A crystal with a set minimum direct gap, chosen from crystals that contain niobium

The task is to find, among 11 crystals that contain niobium, a crystal whose minimum direct gap lies within 0.1 eV of 0.6 eV. Candidates are calculated one after the other with r2SCAN in VASP. Before these calculations, the structures were relaxed with PBEsol.

For every candidate, the mean atomic mass is known in advance. The values are as follows.

<table>
<tr><th>candidate</th><th>structure</th><th>mean atomic mass (u)</th></tr>
<tr><td>KNbO3</td><td>R-3</td><td>36</td></tr>
<tr><td>LiNbO3</td><td>R-3</td><td>30</td></tr>
<tr><td>K2TaNbO6</td><td>R3m</td><td>45</td></tr>
<tr><td>Sr2ScNbO6</td><td>Pmm2</td><td>41</td></tr>
<tr><td>Rb2TaNbO6</td><td>Pm</td><td>54</td></tr>
<tr><td>YNbO4</td><td>P2_1</td><td>41</td></tr>
<tr><td>Nb2O5</td><td>C2/m</td><td>38</td></tr>
<tr><td>NbSe2F</td><td>P2_12_12_1</td><td>67</td></tr>
<tr><td>NbAlO4</td><td>P2_12_12</td><td>31</td></tr>
<tr><td>NbPO5</td><td>P4/nmm</td><td>29</td></tr>
<tr><td>Nb2O5</td><td>Pmmn</td><td>38</td></tr>
</table>

Since earlier results for crystals that contain niobium show that those with a higher mean atomic mass mostly have a smaller minimum direct gap, the mean atomic mass of each candidate offered a guide to where its minimum direct gap would lie. Rb2TaNbO6 is calculated first. Its minimum direct gap is 2.9 eV. This is above the target, and NbSe2F is chosen next for its higher mean atomic mass of 67 u. It yields 0.7 eV. This matches the target of 0.6 eV, so the search stops with this crystal.